Among 12 crystals of three elements, we look for one with a maximum zone-centre phonon frequency without LO shift of 239 cm⁻¹, within 20 cm⁻¹. The maximum zone-centre phonon frequency without LO shift is calculated with MACE-MPA-0 in MACE 0.3.16 for one candidate after another. Below is the volume per atom of each candidate, taken from earlier calculations.

| candidate | volume per atom (Å³) |
|---|---|
| Zr4SO7 (Pmm2) | 13.4 |
| Al2GaPt2 (P3m1) | 16.3 |
| MnGe3Te4 (Cmmm) | 26.6 |
| Ta2SiC (Pmm2) | 14.5 |
| NiCuSn (I4mm) | 14.8 |
| Na4MgAu (I422) | 29.1 |
| Sc3In2N5 (Immm) | 12.0 |
| Al2CoAg (P4mm) | 14.4 |
| ScTaO4 (Pbcn) | 11.8 |
| Si3Ge3P8 (Pm) | 21.6 |
| Ti3Al2Cu2 (I4mm) | 14.9 |
| Ti2ZnNi (P4/mmm) | 14.6 |

For crystals of three elements, earlier results suggest that volume per atom and maximum zone-centre phonon frequency without LO shift mostly move in opposite directions. A candidate with a larger volume per atom is therefore likely to have a lower maximum zone-centre phonon frequency without LO shift, and we choose accordingly.

1. We begin with Si3Ge3P8, for which the calculation gives 483 cm⁻¹.
2. Too high, then, and so the next candidate should have a larger volume per atom. We take Na4MgAu (29.1 Å³) and find 233 cm⁻¹.

This is the crystal we were looking for, and the search ends here after two runs.